**Screening of crystals of space group P2/m for a target maximum zone-centre phonon frequency without LO shift**

This section searches 12 crystals of space group P2/m for a maximum zone-centre phonon frequency without LO shift of 239.78 cm⁻¹ within 5.00 cm⁻¹, calculating one candidate at a time with rVV10 in the unnamed plane-wave code.

Earlier calculations provide the mean nearest-neighbour distance for all candidates. These values are collected below.

<table>
<tr><th>candidate</th><th>mean nearest-neighbour distance (Å)</th></tr>
<tr><td>NbPt3Se4S4</td><td>2.52</td></tr>
<tr><td>TiPdS4</td><td>2.45</td></tr>
<tr><td>TiPtSe4</td><td>2.58</td></tr>
<tr><td>ZrPtS4</td><td>2.49</td></tr>
<tr><td>HfPtSe4</td><td>2.62</td></tr>
<tr><td>MoSnS4</td><td>2.47</td></tr>
<tr><td>PtWTe4</td><td>2.75</td></tr>
<tr><td>HfPdS4</td><td>2.48</td></tr>
<tr><td>Pt3SnSe4S4</td><td>2.52</td></tr>
<tr><td>ZrPdS4</td><td>2.49</td></tr>
<tr><td>SnSeS</td><td>2.69</td></tr>
<tr><td>PtSnS4</td><td>2.47</td></tr>
</table>

In earlier results for crystals of space group P2/m, the mean nearest-neighbour distance and the maximum zone-centre phonon frequency without LO shift mostly move in opposite directions, a larger mean nearest-neighbour distance corresponding to a lower maximum zone-centre phonon frequency without LO shift. This trend directs the search.

MoSnS4 is calculated first and gives 328.18 cm⁻¹. Too high a result calls for a larger mean nearest-neighbour distance. The candidate HfPtSe4, at 2.62 Å, gives 209.28 cm⁻¹. Joining the two most recent results by a straight line indicates a mean nearest-neighbour distance of about 2.58 Å. Among those left, TiPtSe4 (2.58 Å) lies nearest and gives 239.24 cm⁻¹. The crystal thus meets the target of 239.78 cm⁻¹, and no further candidate is examined.